Minimum direct gap of films with (100) faces: selection of a candidate

The minimum direct gap of 9 films with (100) faces is calculated one candidate after another with PBE in VASP 6.6.1, until one is within 0.07 eV of 1.48 eV.

Earlier calculations provide the mean nearest-neighbour distance for all candidates, as listed below.

<table>
<tr><th>candidate</th><th>crystal structure</th><th>film</th><th>mean nearest-neighbour distance (Å)</th></tr>
<tr><td>GaIn2N3(100)</td><td>Cmc2_1</td><td>5.2 Å</td><td>2.0276</td></tr>
<tr><td>ZnSiN2(100)</td><td>Pna2_1</td><td>7.9 Å</td><td>1.7568</td></tr>
<tr><td>TiGeO4(100)</td><td>Cmmm</td><td>16.2 Å</td><td>1.8871</td></tr>
<tr><td>MgSiO3(100)</td><td>C2/m</td><td>18.8 Å</td><td>1.7166</td></tr>
<tr><td>CdSb2(100)</td><td>Pna2_1</td><td>5.7 Å</td><td>2.8201</td></tr>
<tr><td>Al2GaP2N(100)</td><td>I-4m2</td><td>3.7 Å</td><td>2.0759</td></tr>
<tr><td>Na2LiCo3O6(100)</td><td>C2/m</td><td>6.3 Å</td><td>1.9767</td></tr>
<tr><td>LiAgF2(100)</td><td>Pmn2_1</td><td>7.8 Å</td><td>1.9566</td></tr>
<tr><td>Sc5InN6(100)</td><td>C2/m</td><td>14.4 Å</td><td>2.1810</td></tr>
</table>

The choice was guided by earlier results for films with (100) faces, in which a larger mean nearest-neighbour distance mostly comes with a smaller minimum direct gap.

1. Starting with CdSb2(100), the calculated minimum direct gap is 1.34 eV.
2. Too low a value calls for a smaller mean nearest-neighbour distance. The next candidate, Al2GaP2N(100) with 2.0759 Å, gives 1.45 eV.

The search ends here, as this crystal fits the target. In total, two runs were made.